The goal is a density of 7.642 g/cm³, within 0.010 g/cm³, for Bi2Te3 (R-3m). The setting to adjust is the biaxial strain in the (0001) plane, and each run uses PBE+D3 in VASP. Runs can only be set up at the following settings: -1.2, 0, +1.2 and +2.4 %.

We start at +2.4 % and obtain 7.568 g/cm³.

So far the result is too low, and it is known that stretching a crystal usually lowers its density. The search therefore continues with 0 % and obtains 7.714 g/cm³.

The last two runs, joined by a straight line, point to about +1.2 %. At +1.2 %, the nearest setting available, the result is 7.642 g/cm³.

The target of 7.642 g/cm³ is now met within the tolerance, and the search is complete.